CdAg2I4 (I-42m): setting lattice parameter a by share of Ag replaced by Cu

This search looks for the share of Ag replaced by Cu at which the lattice parameter a of CdAg2I4 (I-42m) comes to 8.883 Å, to within 0.040 Å. r2SCAN calculations, run in VASP 6.6.1. Runs are possible only at 0, 25, 50, 75 and 100 %.

Starting at 50 %: 8.978 Å. Result too high, direction unknown. At 100 %: 8.642 Å. Straight-line estimate: 64 %. Next run at 75 %, the nearest available, returns 8.772 Å. Between 50 % and 75 % there is no further setting, and neither hits 8.883 Å within tolerance. Best result: 50 %, at 8.978 Å. Interpolating linearly between the two gives about 62 % for the target.